At which pressure does the linear thermal expansion coefficient at 300 K of Pd (fcc) reach 8.8 ×10⁻⁶/K, give or take 0.1 ×10⁻⁶/K? Calculations with PBEsol in Quantum ESPRESSO can answer that. The choice is limited to the settings that can actually be calculated, namely 0, 2, 4, 6 and 8 GPa.

To begin with, a run at 0 GPa gives 10.4 ×10⁻⁶/K. The opening run sat at one end of the range of settings, and its value was too high. With only one direction left to explore, we move to 2 GPa, which produces 9.8 ×10⁻⁶/K. A linear estimate from the last two runs points to about 5.3 GPa. The nearest setting we can use is 6 GPa, and it gives 8.8 ×10⁻⁶/K. This meets the target of 8.8 ×10⁻⁶/K within the tolerance, so no further runs are needed. In all, the search took three runs.